Candidates from crystals with the rock-salt structure for a required density

Search over 10 crystals with the rock-salt structure for a density of 2.68 g/cm³, to within 0.20 g/cm³. Calculations: B3LYP in VASP, one crystal at a time. The table gives the mean atomic mass of every candidate, already known before the search.

| candidate | mean atomic mass (u) |
|---|---|
| CdS | 72.23 |
| KCl | 37.27 |
| KBr | 59.50 |
| NaCl | 29.22 |
| MnO | 35.47 |
| AlN | 20.49 |
| LiCl | 21.20 |
| PbSe | 143.09 |
| InP | 72.90 |
| CdSe | 95.69 |

Past results for crystals with the rock-salt structure: where the mean atomic mass is higher, the density is mostly higher too. Choosing candidates on that basis.

Began with NaCl and got 2.11 g/cm³. Result below target. Next candidate KCl, whose mean atomic mass of 37.27 u is higher. It gives 1.89 g/cm³. KCl breaks the rule of thumb, moving away from the target. So the mean atomic mass does not settle the matter by itself. Carrying on. Result below target. Next candidate CdS, whose mean atomic mass of 72.23 u is higher. It gives 5.58 g/cm³. Going to a lower mean atomic mass because the value is too high: KBr, mean atomic mass 59.50 u, result 2.58 g/cm³. This is the crystal sought (target 2.68 g/cm³). Search stopped after four runs.